To find which of 12 crystals that contain carbon comes within 0.020 mₑ of an effective electron mass of 0.334 mₑ, I ran AM05 in VASP for one candidate at a time.

Earlier calculations already give the minimum direct gap of every candidate. They are listed below.

```
candidate	structure	minimum direct gap (eV)
Ge2CO6	C222	3.15
SiSnC2	P3m1	1.83
SiC	zinc blende	4.45
Cs2PtC2	P-3m1	1.22
HfSiC2	P3m1	1.35
HfSnC2	P-4m2	0.89
Mg2C3	Pnnm	2.63
GeC3O8	C2	3.88
CaCN2	R-3m	4.35
Na2Mg2CS	P4mm	0.88
ZrSiC2	R3m	0.98
Mg2Ag2CS	P4mm	0.42
```

In earlier results for crystals that contain carbon, the effective electron mass was mostly larger where the minimum direct gap was larger. I took this as the guide for the search. The search begins with Ge2CO6, whose effective electron mass is 0.485 mₑ. The value is too high, so a smaller minimum direct gap is needed. SiSnC2, at 1.83 eV, gives 0.413 mₑ. Too high. I moved to a smaller minimum direct gap with HfSiC2 (1.35 eV), which gives 0.332 mₑ. This crystal is the one being sought, so the search ends after three runs.